Question: which of 14 films with (100) faces has an ionisation energy of 8.1 eV, within 0.1 eV? Ionisation energy was calculated one candidate at a time with PBE in GPAW.

The table lists the mean nearest-neighbour distance for each candidate, from previous calculations.

```json
[
  {"candidate": "In5AsP4(100)", "crystal structure": "Imm2", "film": "6.4 Å", "mean nearest-neighbour distance (Å)": 2.5670},
  {"candidate": "ScAlN2(100)", "crystal structure": "C2/m", "film": "13.1 Å", "mean nearest-neighbour distance (Å)": 2.0903},
  {"candidate": "Pb5Se4S(100)", "crystal structure": "Immm", "film": "4.4 Å", "mean nearest-neighbour distance (Å)": 2.8235},
  {"candidate": "Ga2InAs3(100)", "crystal structure": "I-4m2", "film": "6.2 Å", "mean nearest-neighbour distance (Å)": 2.5346},
  {"candidate": "CO2(100)", "crystal structure": "P4_12_12", "film": "4.1 Å", "mean nearest-neighbour distance (Å)": 1.2459},
  {"candidate": "YNbO4(100)", "crystal structure": "P2_1", "film": "15.6 Å", "mean nearest-neighbour distance (Å)": 1.9953},
  {"candidate": "CaTa2O6(100)", "crystal structure": "P4_2/mnm", "film": "7.4 Å", "mean nearest-neighbour distance (Å)": 1.9528},
  {"candidate": "VAlO4(100)", "crystal structure": "I-4m2", "film": "7.4 Å", "mean nearest-neighbour distance (Å)": 1.7565},
  {"candidate": "AlGa2As3(100)", "crystal structure": "I-4m2", "film": "10.2 Å", "mean nearest-neighbour distance (Å)": 2.4760},
  {"candidate": "Zr3Ti2O10(100)", "crystal structure": "–", "film": "9 Å, Ti at the surface", "mean nearest-neighbour distance (Å)": 1.9732},
  {"candidate": "Ga3SbAs2(100)", "crystal structure": "I-4m2", "film": "6.3 Å", "mean nearest-neighbour distance (Å)": 2.5319},
  {"candidate": "TiSiO4(100)", "crystal structure": "Cmmm", "film": "12.6 Å", "mean nearest-neighbour distance (Å)": 1.7936},
  {"candidate": "In5As2P3(100)", "crystal structure": "Imm2", "film": "4.3 Å", "mean nearest-neighbour distance (Å)": 2.5381},
  {"candidate": "SrBr2(100)", "crystal structure": "Pnma", "film": "17.3 Å", "mean nearest-neighbour distance (Å)": 3.1072}
]
```

The choice is guided by earlier results for films with (100) faces, where a larger mean nearest-neighbour distance mostly came with a lower ionisation energy. I started with Ga2InAs3(100). Result: 4.9 eV. That is below target. Next is CO2(100), with a smaller mean nearest-neighbour distance of 1.2459 Å. Result: 8.1 eV. This crystal meets the target within the tolerance. Total: two runs.